**Search among sheets that contain phosphorus by energy above the bulk**

An energy above the bulk of 0.146 J/m², within 0.010 J/m², is the target for a search among 10 sheets that contain phosphorus. Each candidate is calculated in turn with SevenNet-0+D3(BJ) in SevenNet.

Values of layer spacing from earlier calculations are available for all candidates. They are given below.

| candidate | form | layer spacing (Å) |
|---|---|---|
| AsPO4 | 2 layers | 4.0325 |
| Cu2WP2Cl2 | 3 layers | 5.2862 |
| Cd2PCl | 2 layers | 7.0874 |
| Al2PCl | 2 layers | 10.8346 |
| CuSbPCl | 4 layers | 7.1291 |
| Zn2PI | 2 layers | 7.2467 |
| Si3Ge3As2P4 | 2 layers | 6.7081 |
| NbInP2Br2 | 2 layers | 6.0857 |
| CdPSe3 | 2 layers | 6.4146 |
| ZnCdP2S6 | 2 layers | 6.4271 |

Earlier results for sheets that contain phosphorus show that those with a larger layer spacing mostly have a lower energy above the bulk. For sheets that contain phosphorus, this is used to guide the choice. For NbInP2Br2, the first candidate, an energy above the bulk of 0.296 J/m² is obtained. As the last value lies above the target, Zn2PI, with a larger layer spacing of 7.2467 Å, follows. It yields 0.296 J/m². With the result too high, Al2PCl is calculated next, as its layer spacing of 10.8346 Å is larger. The value obtained is 0.140 J/m². The crystal sought is thereby found, and no further candidates are examined.